The question here is at which share of Ti replaced by Zr the density of MgTi2O5 (Cmcm) comes to 3.848 g/cm³, to within 0.040 g/cm³. Calculations with rigid-ion Morse in LAMMPS are used to find it. Keep in mind that runs are possible at 0, 25, 50, 75 and 100 % and at no other settings.

Our starting point is 0 %. There the result is 3.564 g/cm³. Since the first run sat at an extreme setting and gave too low a value, only one direction is left to search. The next run used 50 %. It gave 3.971 g/cm³. A linear estimate from the last two runs points to about 35 %. The nearest setting we can use is 25 %, and it gives 3.769 g/cm³. The search ends without a matching setting. The settings 25 % and 50 % are neighbours, and the target of 3.848 g/cm³ lies between their results, but neither result falls within the tolerance. The closer of the two is 25 %, with 3.769 g/cm³. A straight line between the two results would reach the target at about 35 %.